Isotropic strain needed for a chosen volume per atom in HfSi2 (Cmcm)

We look for the isotropic strain at which HfSi2 (Cmcm) has a volume per atom of 15.92 Å³, within 0.20 Å³. The runs use PBE in the unnamed code. Calculations exist for -2.96, -1.21, 0 and +4.33 % and for no other settings.

First run: 0 %, giving 16.39 Å³. The value so far is too high. Since a stretched lattice has more volume per atom, the next setting is -1.21 %. It gives 15.80 Å³. This is within the tolerance, so the search ends.